Ca2LiLaTi4O12 (I4/mmm): finding the pressure that gives the wanted band gap

At what pressure does the band gap of Ca2LiLaTi4O12 (I4/mmm) reach 2.212 eV, within 0.006 eV? We answer this with RPBE calculations in GPAW. We did not relax the structures with the same method. That step was done with LDA. Pick from 0, 4, 8 and 16 GPa. Those are the only settings we can run.

We start at 0 GPa. The result is 2.103 eV. The first run sat at one end of the settings, and the value was too low. There is nowhere to go but the other way. So the next run uses 4 GPa, which gives 2.134 eV.

A straight line through the last two points meets the target at roughly 14.1 GPa. So we try 16 GPa next. The result is 2.214 eV. Good, that is within the tolerance. No more runs are needed.